Calculations with PET-OMat-S in UPET are used to determine the biaxial strain in the (001) plane at which the volume per atom of Fe3Co4Pd (Pm) equals 11.859 Å³, within 0.008 Å³. Calculations can be carried out at the following settings only: -1.5, -0.75, 0, +0.75 and +1.5 %.

A first run is made at 0 %, and a value of 11.930 Å³ is obtained.
The next setting is fixed by the observation that stretching a crystal usually gives it more volume. As the present value is too high, the run is made at -0.75 %. It gives 11.892 Å³.
From a linear estimate based on the last two results, the target should be reached near -1.40 %. The run is therefore made at -1.5 %, the closest setting available, and 11.856 Å³ is obtained.
The result agrees with the target within the tolerance, so the search is stopped after three runs.

The runs are collected in the following table, in the order in which they were made.

```
strain (%),volume per atom (Å³)
0,11.930
-0.75,11.892
-1.5,11.856
```